## Density among crystals of the CdI2 type

For 13 crystals of the CdI2 type, the density is calculated successively with PBE in VASP until one is found with a value of 2.806 g/cm³, within 0.500 g/cm³.

The following table lists the candidates together with their mean atomic mass, which is already known.

```
candidate  mean atomic mass (u)
Mg2O                      21.54
Ir2O                     133.48
LiBe2                      8.32
PtTe2                    150.09
Si2Sn                     58.29
LaF2                      58.97
ScTa2                    135.62
Al2Cu                     39.17
TaHg2                    194.04
Y2F                       65.60
Li2Cu                     25.81
KI2                       97.63
Zr2B                      64.42
```

Earlier results for crystals of the CdI2 type show that those with a higher mean atomic mass mostly have a higher density, and this tendency guides the choice of candidates. The first candidate is LaF2, and its density comes out at 4.777 g/cm³. The value lies above the target. The next candidate is therefore Al2Cu, with a lower mean atomic mass of 39.17 u, and its calculation yields 4.260 g/cm³. As the result is too high, Mg2O is chosen next, its mean atomic mass of 21.54 u being lower. It produces 2.586 g/cm³. Accordingly, this is the crystal sought, and no further candidates need to be examined.